## Dependence of the lattice parameter c of SiGe5 (I-4m2) on pressure

For SiGe5 (I-4m2), we seek the pressure at which the lattice parameter c comes to 16.64 Å within 0.02 Å, using PET-OMAD-S calculations in UPET 0.3.1. Calculations are available only at 0, 1.5, 3 and 4.5 GPa, so the answer must be chosen from these settings.

At 0 GPa, the starting point, the result is 16.86 Å. The value so far is too high. Since pressure usually shortens the lattice parameters, the next run uses 3 GPa, which gives 16.63 Å. With this result inside the tolerance, the search stops. Interpolating between the calculated settings, 16.64 Å itself corresponds to roughly 2.87 GPa.